Tuning the mean nearest-neighbour distance of Sc2Ge2Te5 (P-3m1) by biaxial strain in the (0001) plane

This search looks for the biaxial strain in the (0001) plane that gives Sc2Ge2Te5 (P-3m1) a mean nearest-neighbour distance of 2.910 Å, within 0.001 Å. All runs use rev-vdW-DF2 in VASP. Calculations can be done for -0.75, 0, +0.75 and +1.5 % and for no other settings.

The search starts at 0 %, which gives 2.917 Å. Stretching a crystal usually moves its atoms apart. The value so far is too high. So -0.75 % is tried next. It gives 2.910 Å. Done. -0.75 %, with 2.910 Å. Total: two runs.